This search covers 13 crystals that contain gallium. We seek a Young's modulus of 53.42 GPa within 6.00 GPa. Each candidate is calculated in turn with SevenNet-l3i5 in SevenNet.

Earlier calculations provide the following values of volume per atom.

| candidate | volume per atom (Å³) |
|---|---|
| Al2Ga4As3P3 (P3m1) | 22.18 |
| Ti2GaSi (Pmc2_1) | 15.86 |
| ScGa3Cu4O8 (P-3m1) | 11.77 |
| Al3GaPN3 (Pm) | 12.76 |
| GaBiO3 (Imma) | 12.09 |
| Al5Ga7C3 (P1) | 19.47 |
| EuGaO3 (C2/m) | 14.46 |
| YAlGa4N6 (Cm) | 12.49 |
| ScAl2Ga2N5 (R3m) | 11.91 |
| Mn3GaCo3Sn (P4mm) | 12.49 |
| Mg2Al3GaO8 (R-3m) | 10.00 |
| ScGa3 (Cu3Au type) | 17.53 |
| AlGaIn2Se6 (P-6m2) | 25.61 |

This trend holds for crystals that contain gallium in earlier results: a larger volume per atom mostly means a lower Young's modulus. It guides the next choice.

1. A first calculation, for EuGaO3, gives 111.45 GPa.
2. Too high, so a crystal with a larger volume per atom is tried: Al5Ga7C3, at 19.47 Å³, which gives 41.26 GPa.
3. The last two results suggest, by a linear estimate, a volume per atom of about 18.60 Å³. ScGa3 is closest among those left, at 17.53 Å³. It yields 52.86 GPa.

This crystal is the one sought, and the search stops.